Calculations with PBE in VASP are used to find the biaxial strain in the (0001) plane at which the density of WMoN2 (P3m1) matches 12.640 g/cm³, with a tolerance of 0.020 g/cm³. Runs were possible at -0.75, 0, +0.75 and +1.5 % only, and the discussion below is confined to these settings.

At 0 %, the initial calculation yields a value of 12.518 g/cm³.

At -0.75 %, the calculation gives 12.651 g/cm³. This setting was selected because the preceding value was too low and because stretching a crystal usually lowers its density. With 12.651 g/cm³ at -0.75 %, the target of 12.640 g/cm³ is met, and the search ends after two runs.